### Selecting from crystals of space group Fm-3m that contain fluorine by electronic permittivity

We searched 9 crystals of space group Fm-3m that contain fluorine for one with an electronic permittivity of 2.66, within 0.02. Each candidate was calculated in turn with PBEsol in the unnamed code. We list below the minimum direct gap of each candidate. The values come from earlier calculations.

```
candidate  minimum direct gap (eV)
CaZrF6                        7.01
CaTiF6                        4.89
CaHfF6                        7.54
CaSnF6                        5.65
K2SiF6                        7.46
SnF3                          3.28
Cs2LiLaF6                     6.80
Cs2ZrF6                       7.25
CaSiF6                        7.53
```

Among crystals of space group Fm-3m that contain fluorine, a larger minimum direct gap mostly goes with a lower electronic permittivity, according to earlier results. This trend guided the search.

We began with Cs2LiLaF6, which gives 2.50.

The result falls short of the target. CaSnF6, with its smaller minimum direct gap of 5.65 eV, gives 1.93.

With CaSnF6, the value moved away from the target. The minimum direct gap is therefore not all that matters, and we continued the search. To raise the result, we chose SnF3, whose minimum direct gap is smaller (3.28 eV). This gives 2.67.

This crystal meets the target of 2.66, and the search ends.